This section determines, by PBEsol calculations in GPAW 26.7.0, the pressure that brings the minimum direct gap of V2ZnO6 (C2) to 2.097 eV with a tolerance of 0.010 eV. It should be borne in mind that the workflow permits runs at 0, 5, 10, 15 and 20 GPa alone.

Run one is made at 0 GPa and gives 2.588 eV. Next is 5 GPa, which gives 2.143 eV. It was chosen because the first run, at an extreme of the range, gave a value above the target, so only one side of the range was left to search. Continuing in the same direction, since the last step did not go far enough, a run at 15 GPa gives 2.064 eV. A straight line through the last two runs reaches the target at about 10.8 GPa. The nearest available setting is 10 GPa, which gives 2.096 eV. With this the target of 2.097 eV is met to within tolerance, and no further runs are needed.

The table below gives each of the runs described above, in the order in which they were completed.

```
pressure (GPa),minimum direct gap (eV)
0,2.588
5,2.143
15,2.064
10,2.096
```